# Screening crystals that contain silicon for a chosen value of the minimum direct gap

Here the search runs over 10 crystals that contain silicon, seeking a minimum direct gap of 2.248 eV within 0.200 eV. We compute one candidate at a time, with rSCAN in Quantum ESPRESSO 7.5. The crystal structures had been relaxed beforehand with a different method, r2SCAN.

As a guide, the following table lists the mean atomic mass of each candidate, which is known beforehand.

```
candidate             mean atomic mass (u)
SiO2 (P3_121)                         20.0
Mg2Si (antifluorite)                  25.6
Sr2Si (antifluorite)                  67.8
AuSi2N3 (Cmc2_1)                      49.2
ZrSiO4 (P4/nbm)                       30.6
CrSi2 (P6_222)                        36.1
MgZnSi2O6 (C2/c)                      24.2
HfTi2SiO8 (Pm)                        35.9
SiO2 (P6_3/mmc)                       20.0
SiC (wurtzite)                        20.0
```

The choice is guided by what earlier results show for crystals that contain silicon, namely that a higher mean atomic mass mostly comes with a smaller minimum direct gap.

The search begins with SiC, which gives 4.452 eV. To bring the value down, we pick CrSi2, whose mean atomic mass of 36.1 u is higher. This yields 0.719 eV. Fitting a straight line to the last two results gives a mean atomic mass of about 29.5 u for the target. The best match left is ZrSiO4, with 30.6 u, and it gives 3.937 eV. A straight line through the last two results puts the target at a mean atomic mass of about 33.5 u. Of the candidates left, HfTi2SiO8 comes nearest (35.9 u), and it gives 2.212 eV. This result is within the tolerance of the target value, so the search stops, having needed four runs.